## Finding the strain along [111] under uniaxial stress that gives Ni3Si (Cu3Au type) a chosen transverse strain

Calculations with PET-MAD-S 1.6 in UPET locate the strain along [111] under uniaxial stress at which the transverse strain of Ni3Si (Cu3Au type) comes to 0.38 %, accepting a deviation of 0.04 %. We compute this quantity only at -1.6, -0.8, +0.8 and +1.6 %.

The first run, at +0.8 %, gives −0.18 %.

With the current value too low, we turn to −1.6 %, because a crystal that is stretched in one direction usually shrinks across it. This run yields 0.40 %.

This result lies within the tolerance, and the search ends.

The runs, interpolated, reach precisely 0.38 % at approximately −1.517 %.